### Finding the biaxial strain in the (001) plane that sets the strain normal to the plane of Ga2PN (P4/mmm)

For Ga2PN (P4/mmm), the biaxial strain in the (001) plane is adjusted until the strain normal to the plane comes to 1.375 %, within 0.100 %. The strain normal to the plane is calculated with rev-vdW-DF2 in VASP 6.6.1. Runs are available only at -2.4, -1.2, +1.2 and +2.4 %.

The first run, at +2.4 %, gives -1.299 %.

So far the result is too low. Because a crystal that is stretched in a plane usually gets thinner across it, the search moved to -1.2 %. That run gave 0.611 %.

A straight line through the last two runs reaches the target at about -2.6 %. The nearest available setting is -2.4 %. It gives 1.339 %.

The search finished after three runs. The last result is within the tolerance.

Each run described above appears in the table below. The order is the order of computation.

| strain (%) | normal strain (%) |
|---|---|
| 2.4 | -1.299 |
| -1.2 | 0.611 |
| -2.4 | 1.339 |